The pressure of BN (P6_3/mmc) should come to 9.9 GPa, within 0.5 GPa. The uniaxial strain along x that achieves this is sought with PBEsol in the unnamed plane-wave code. At -3, -2.4, -1.8, -1.2 and −0.6 % a run is possible, and at no other setting.

At −0.6 %, the first result is 2.3 GPa. Because stretching a crystal lowers the pressure in it, a value that is too low calls for a move toward −1.2 %. There the result is 4.7 GPa.

From the last two runs, a linear estimate gives roughly −2.50 %. −2.4 % is the nearest setting on offer, and it yields 9.7 GPa. This lies within the tolerance. Done in three runs.